**Finding the thickness of a film with (110) faces that gives ZnCu (CsCl type) a chosen density of states near the Fermi level**

For ZnCu (CsCl type), the question is which thickness of a film with (110) faces brings the density of states near the Fermi level to 0.373 states/eV per atom, within 0.004 states/eV per atom. Runs with PBE in Quantum ESPRESSO 7.5 settle it. We are restricted to the settings 6.3, 10.5, 14.7 and 18.8 Å, since these are the only ones for which calculations can be run.

The first run, at 14.7 Å, gives 0.309 states/eV per atom.

This is too low, and a single run does not tell us in which direction to move, so a second run is made at 6.3 Å. It gives 0.374 states/eV per atom. This is close enough to the target, and no further run is needed.